Minimum direct gap of GaAlN2 (Cm) as a function of biaxial strain in the (100) plane

This section searches for the biaxial strain in the (100) plane that gives GaAlN2 (Cm) a minimum direct gap of 3.211 eV, with a tolerance of 0.020 eV. All runs use r2SCAN, as implemented in VASP 6.6.1. The available settings are limited to -0.75, 0, +0.75 and +1.5 %.

The search begins at +0.75 %, with a result of 3.342 eV. This lies above the target, and the direction is not yet known. The second run, at 0 %, gives 3.466 eV. From a linear estimate through the last two points, the target lies at about +1.54 %. The run at the nearest available setting, +1.5 %, gives 3.216 eV. The target value 3.211 eV is reached within the tolerance, which ends the search.